Task: find the strain along [001] under uniaxial stress at which Mg4ZrTiO8 (C2/m) has a volume per atom of 11.718 Å³ ± 0.010 Å³, using rigid-ion Morse in LAMMPS 22 Jul 2025. Calculations are limited to the settings 0, +1.5, +3 and +4.5 %.

A first calculation at 0 % yields 11.525 Å³.
The current result is too low. Because stretching a crystal usually gives it more volume, the step goes to +3 %. It gives 11.655 Å³.
A straight line through the last two results points to roughly +4.5 %. We take +4.5 %, the nearest setting available, and get 11.716 Å³.
That meets the target 11.718 Å³ within the tolerance. Search complete after three runs.